Which of 13 crystals that contain lead has a formation energy of -0.4828 eV/atom, within 0.1000 eV/atom? We calculate the formation energy one candidate at a time with PBEsol in VASP 6.6.1.

Earlier calculations give the mean nearest-neighbour distance of each candidate:

```
candidate	structure	mean nearest-neighbour distance (Å)
PbBiSbTe4	I-4m2	3.0753
Li2Nb2PbO7	I4/mmm	2.0314
Mg3Pb5O8	Imm2	2.0984
CdFeCoPb	P4mm	2.7294
Mn5PbS6	P3m1	2.3857
AlCu6Pb	Pmm2	2.5421
CaTi2PbO6	Amm2	1.9791
CaPbCl4	R-3m	2.8848
ZnPbTeSe	P3m1	2.6607
Sc2CoPb	P4/mmm	2.8048
Zr7Pb2O16	R-3	2.1271
In4Sn3Pb	I-42m	3.0147
Pb6SeS5	C2/m	2.9465
```

The choice is guided by earlier results for crystals that contain lead: those with a larger mean nearest-neighbour distance mostly have a higher formation energy.

The first candidate, PbBiSbTe4, gives -0.0964 eV/atom.

Since the value lies above the target, we turn to Pb6SeS5, whose mean nearest-neighbour distance is smaller at 2.9465 Å. It gives -0.5473 eV/atom.

This crystal is the one sought, and the search ends.